We wanted to find the pressure at which ZnS (zinc blende) had a change in volume per atom of -5.06 %, give or take 0.20 %. For that we ran Stillinger-Weber in LAMMPS 22 Jul 2025. Only the settings 1.5, 3, 4.5 and 6 GPa are admissible for the calculations.

At 3 GPa, the starting point, the calculation gave -3.01 %.

That was too high, and from one run we could not tell which way to move, so we ran a second one at 1.5 GPa. It gave -1.69 %.

From the last two runs, a linear estimate gave about 5.3 GPa. We could not run exactly there, so we took 6 GPa and got -5.01 %.

So 6 GPa did it, with -5.01 %.